This search looks for the biaxial strain in the (001) plane that gives C (diamond) an in-plane stress of 19.0 GPa, within 2.0 GPa. Each run is a calculation with PBEsol in GPAW. The calculations could be run only at -1.6, -0.8, +0.8 and +1.6 %.

The first run, at −1.6 %, gives −20.0 GPa.

A known effect guides the next step: more stretching needs more tensile stress. The value so far is too low. So the search moves to −0.8 %. That run gives −9.7 GPa.

Following a straight line through the last two points leads to about +1.43 %. The nearest setting on offer is +1.6 %, and it yields 17.8 GPa.

The value falls within the tolerance. With three runs, the search is complete.